The question is which of 12 crystals that contain scandium has a maximum zone-centre phonon frequency without LO shift of 251.13 cm⁻¹, within 20.00 cm⁻¹. We calculate the maximum zone-centre phonon frequency without LO shift one candidate at a time, with PET-OMat-S in UPET. For every candidate we already have the mean atomic mass, and the table gives it.

```
candidate      structure  mean atomic mass (u)
ScAl5N6               R3                  22.0
Sc3CoB2C2           Imm2                  29.9
ScMoC2          P6_3/mmc                  41.2
La2ScFeO6            R-3                  47.5
Ba4Y2ScSbSe10         Cm                  93.5
YSc2GaN4            Pmmm                  38.1
ScVCd2O6          P4/mmm                  41.7
Sc3AlSi            Pm-3m                  38.0
Sc2FeSbO6             Cm                  36.4
Sc2GeTe2Se2         Imm2                  82.2
ScAl2BiO6             R3                  40.4
MgScBiSb          P4/nmm                 100.0
```

In earlier results for crystals that contain scandium, the mean atomic mass and the maximum zone-centre phonon frequency without LO shift mostly move in opposite directions: a higher mean atomic mass tends to come with a lower maximum zone-centre phonon frequency without LO shift. This informs which candidate we take.

1. For ScVCd2O6, the first candidate, the maximum zone-centre phonon frequency without LO shift is 776.94 cm⁻¹.
2. The result exceeds the target. Next comes MgScBiSb, with a higher mean atomic mass of 100.0 u, and it gives 242.13 cm⁻¹.

This crystal satisfies the requirement, and we can stop after two runs.